I wanted the share of Na replaced by Li at which NaBr (rock salt) has a density of 3.267 g/cm³, to within 0.010 g/cm³. To find it, I ran r2SCAN in GPAW. The only settings available for runs are 0, 25, 50, 75 and 100 %.

The first run, at 50 %, gives 3.304 g/cm³. The value is above the target. To see which direction lowers it, I ran 75 % next and got 3.370 g/cm³. By a straight line through the two latest results the target lies at about 36 %. At 25 %, the closest available, I get 3.264 g/cm³. The target of 3.267 g/cm³ is met within the tolerance, and the search stops.